### Finding a target density among crystals that contain silicon

Among 12 crystals that contain silicon, I searched for one with a density within 0.200 g/cm³ of 3.103 g/cm³, calculating the candidates one at a time with PBE in VASP 6.6.1.

The table below gives the known mean atomic mass of every candidate.

```
candidate           mean atomic mass (u)
ZrSi7 (P-6m2)                         36
Si3Se2 (Pm-3m)                        48
HfSiO4 (Fm-3m)                        45
MnSi3 (Cu3Au type)                    35
Zr2Si (P6/mmm)                        70
HfSi2B2 (P-1)                         51
Al3Si2F (P3m1)                        26
W3Si2 (P4/mmm)                       122
Si2I (cubic Laves)                    61
Si5C (P6/mmm)                         25
SiBi2Te5 (R-3m)                      136
Ti3PdSi (Cmmm)                        56
```

Among crystals that contain silicon, earlier results show that those with a higher mean atomic mass mostly have a higher density. I used this to guide the choice. A first run for Ti3PdSi gives 5.702 g/cm³. That is too high, so I turned next to a crystal with a lower mean atomic mass: Si5C, whose mean atomic mass is 25 u. It gives 3.151 g/cm³. So this is the crystal that the search was meant to find, reached after two runs.